Calculations with PET-OMat-S, run in UPET 0.3.1, were used to find the biaxial strain in the (001) plane that brings the density of Si3GeC (Cm) to 3.312 g/cm³, allowing a deviation of 0.006 g/cm³. Calculations for this entry are available only at 0, +1, +2 and +3 %.

The opening run is made at 0 % and comes out at 3.398 g/cm³.

Given that stretching a crystal usually lowers its density, a result that is too high calls for a move toward +1 %. The run there gives 3.355 g/cm³.

By a linear estimate from the last two runs, the target should lie near +2.0 %. Using the closest available setting, +2 %, gives 3.312 g/cm³.

This result lies within the tolerance, and the search ends.